Which of 13 cadmium-doped crystals has a substitution energy of 1.5 eV, within 0.2 eV? The substitution energy is calculated with PBE in VASP 6.6.1 for one candidate at a time. Change in volume per atom from earlier calculations, by candidate:

```
candidate,crystal structure,defect,change in volume (%)
MnZn,CsCl type,"Cd-doped, cell of 32 atoms",1.88
LiAg2Sn,Heusler,"Cd-doped, cell of 32 atoms",1.01
Li2TaNbO6,R3,"Cd-doped, cell of 40 atoms",2.98
Al3Ga3PN5,P3m1,"Cd-doped, cell of 36 atoms",1.01
GaIn3As2P2,Cm,"Cd-doped, cell of 32 atoms",-0.59
GaFe3O6,R3,"Cd-doped, cell of 40 atoms",1.69
Mg2Mn2N,Cmmm,"Cd-doped, cell of 30 atoms",1.20
HgSe,P3_221,"Cd-doped, cell of 24 atoms",-2.70
GaIn3O6,R3,"Cd-doped, cell of 40 atoms",2.46
Sc3InN4,Pmmm,"Cd-doped, cell of 32 atoms",0.35
BaHg,CsCl type,"Cd-doped, cell of 32 atoms",0.24
TlBi2,P6/mmm,"Cd-doped, cell of 36 atoms",-0.74
Ga3Sb2As,P3m1,"Cd-doped, cell of 24 atoms",1.15
```

Guide for the choice: in earlier results on cadmium-doped crystals, those with a larger change in volume per atom mostly had a higher substitution energy. Starting with Cd-doped Li2TaNbO6, the calculation gives 3.9 eV. A candidate with a smaller change in volume per atom should bring the value down. The next one is Cd-doped Sc3InN4, whose change in volume per atom is 0.35 %, and it gives 1.6 eV. This crystal satisfies the search for 1.5 eV. Total: two runs.